This search looks for the pressure at which the lattice parameter c of GaInO3 (P6_3/mmc) comes to 12.033 Å, within 0.007 Å. Each run uses PBEsol in VASP 6.6.1. Only the values 0, 1.5, 3 and 6 GPa can be sampled in the calculations.

At 3 GPa, the first run gives 11.996 Å. The last value was too low. It is known that pressure usually shortens the lattice parameters. This points to 0 GPa as the next setting. The run gave 12.063 Å.

A straight line through the last two runs reaches the target at about 1.3 GPa. The nearest available setting is 1.5 GPa, which gives 12.030 Å. This result lies close enough to the target of 12.033 Å. The search stops after three runs.